## Control of change in volume per atom in KCoF3 (P4/mmm) by pressure

The task is to find the pressure at which KCoF3 (P4/mmm) has a change in volume per atom of −1.6 %, to within 0.2 %. Calculations with r2SCAN, run in VASP 6.6.1, are used for this. Only the settings 1.5, 3, 4.5 and 6 GPa can be computed.

We begin at 6 GPa, which yields −5.8 %. Since the first run sat at the end of the available range and fell short of the target, the remaining candidates all lie on one side. 4.5 GPa is taken next and yields −4.5 %.

From a linear estimate based on the last two runs, the target should be reached at roughly 1.2 GPa. The nearest available setting is 1.5 GPa, so the next run is made there. It gives −1.6 %. Since this value is within the tolerance, no further run is needed. In total, the search took three runs.